Target mean nearest-neighbour distance of Si (diamond): determination of the share of Si replaced by C

At which share of Si replaced by C does the mean nearest-neighbour distance of Si (diamond) reach 1.6768 Å, within 0.0200 Å? Calculations with PBEsol in GPAW 26.7.0 answer this. Runs can be performed at 0, 37.5, 62.5, 87.5 and 100 % and at no other setting.

At 0 %, the first result is 2.3558 Å. The first run used an extreme setting and gave a value that is too high, which leaves settings on one side only. The next is 62.5 %, giving 1.7336 Å. The last step fell short in the right direction, so 87.5 %, further on, comes next: 1.6248 Å. No setting meets the tolerance. The target 1.6768 Å lies between the results for 62.5 % and 87.5 %, but neither is close enough. The nearest is 87.5 %, with 1.6248 Å. Linear interpolation reaches the target at about 76 %.